I ask which of 10 crystals of space group Fd-3m that contain oxygen has a volume per atom of 11.2 Å³, within 0.2 Å³, and calculate the volume per atom for one candidate at a time with MACE-MPA-0 in MACE. The table below gives the known mean atomic mass of all candidates.

| candidate | mean atomic mass (u) |
|---|---|
| TaTlO3 | 86.7 |
| CsOs2O6 | 67.7 |
| La2Ti2O7 | 44.1 |
| Sc2Sn2O7 | 39.9 |
| In2CO | 64.4 |
| Ta2Pb2O7 | 80.8 |
| Y2Ti2O7 | 35.0 |
| Sc2Ti2O7 | 27.1 |
| AgO2 | 46.6 |
| Lu2Ti2O7 | 50.7 |

In earlier results for crystals of space group Fd-3m that contain oxygen, crystals with a higher mean atomic mass mostly had a larger volume per atom. I rely on this when picking the next candidate. For TaTlO3, the first candidate, the result is 15.6 Å³. Since the result lies above the target, I choose a candidate with a lower mean atomic mass. It is Sc2Sn2O7 (39.9 u), and the result is 12.1 Å³. From the last two results, a straight line points to a mean atomic mass of about 27.9 u. I take Sc2Ti2O7, whose mean atomic mass of 27.1 u is the closest remaining, and get 10.9 Å³. On a straight line through the last two results the target lies at a mean atomic mass of about 30.3 u, so I go to Y2Ti2O7, which comes nearest among the rest at 35.0 u. It yields 12.0 Å³. After four runs, I have not found a suitable crystal. The results and the search rule place the mean atomic mass of the wanted crystal between 27.1 u and 35.0 u, and no candidate left untried lies in that interval. The nearest value I obtained was 10.9 Å³, for Sc2Ti2O7.